## Screening of films that contain silicon for a target work function

Which of 9 films that contain silicon has a work function of 3.9 eV within 0.1 eV? To answer this, candidates were calculated one after another using PBEsol as implemented in the unnamed code.

The mean nearest-neighbour distance of each candidate, as known from earlier calculations, is listed in the table below.

| candidate | crystal structure | film | mean nearest-neighbour distance (Å) |
|---|---|---|---|
| LaMnSi2(001) | Cmcm | 6.0 Å | 2.52 |
| CeCu2SiGe(100) | I4mm | 4.1 Å | 2.47 |
| CoNiSiGe(010) | P2_1/m | 4.9 Å | 2.25 |
| NiPdSi2(100) | Pmn2_1 | 10.2 Å | 2.30 |
| MoSiGe(110) | I4mm | 11.5 Å | 2.56 |
| Ti2CoNi2Si4(11-20) | P3m1 | 7.7 Å | 2.29 |
| Zr2SiGe(010) | Pmn2_1 | 21.0 Å | 2.62 |
| ZrHfSi2(010) | P2_1/m | 3.8 Å | 2.56 |
| NiSi2(111) | fluorite | 18.7 Å | 2.32 |

Among films that contain silicon, a larger mean nearest-neighbour distance has in earlier results mostly gone with a smaller work function. The selection of candidates was guided accordingly.

1. Starting with NiSi2(111), the calculated work function is 4.6 eV.
2. This is too high, so a crystal with a larger mean nearest-neighbour distance was chosen next: CeCu2SiGe(100), with a mean nearest-neighbour distance of 2.47 Å. It gives 4.0 eV.

This is the crystal sought, identified after two runs.